At which biaxial strain in the (001) plane does Al2Ru (I4/mmm) reach a minimum optical phonon frequency of 243.76 cm⁻¹, within 0.70 cm⁻¹? We answer that by running optB88-vdW calculations in SIESTA 5.4.2. We can only run it at -1, -0.5, 0, +0.5 and +1 %, so those are the settings to pick from.

The first run, at 0 %, gives 240.86 cm⁻¹. The value is below the target, but one run doesn't tell us which way to move. At -0.5 % we get 241.58 cm⁻¹. That moved us toward the target but not all the way, so we push on to -1 %. It gives 245.19 cm⁻¹. So the search ends without a match. The settings -1 % and -0.5 % sit next to each other and bracket 243.76 cm⁻¹, yet both miss the tolerance. The best we have is -1 % with 245.19 cm⁻¹, and interpolating linearly puts the target at roughly -0.80 %.

Here are all the runs from above, in the order we did them.

```
strain (%),min. optical phonon at Γ (cm⁻¹)
0,240.86
-0.5,241.58
-1,245.19
```